Finding the biaxial strain in the (001) plane that gives TiSiGeO6 (P2) a target volume per atom

The aim is to find the biaxial strain in the (001) plane at which TiSiGeO6 (P2) has a volume per atom of 16.479 Å³ (tolerance 0.020 Å³). Calculations were run with MACE-MPA-0 in MACE. The available settings are limited to -3, -2, -1 and 0 %.

A first calculation at 0 % returns 16.966 Å³. The value so far is too high. Since stretching a crystal usually gives it more volume, the next run used -2 %, which gave 16.655 Å³. On a straight-line estimate the target falls at about -3.1 %, so the next run is at the nearest setting, -3 %. It gives 16.490 Å³. As this is close enough to the target of 16.479 Å³, no further runs were needed.